For WN (P6_3/mmc), the question is which biaxial strain in the (0001) plane brings the strain normal to the plane to −0.87 %, within 0.20 %. Runs with PBEsol in VASP settle it. We are restricted to the settings -3, -1.5, +1.5 and +3 %, since these are the only ones for which calculations can be run.

At −3 %, the starting point, the result is 1.79 %.

The value so far is too high. Since a crystal that is stretched in a plane usually gets thinner across it, the next setting lies on the side that corrects this, and it is +1.5 %. It gives −0.88 %.

The target of −0.87 % is thus met within the tolerance, and the search ends.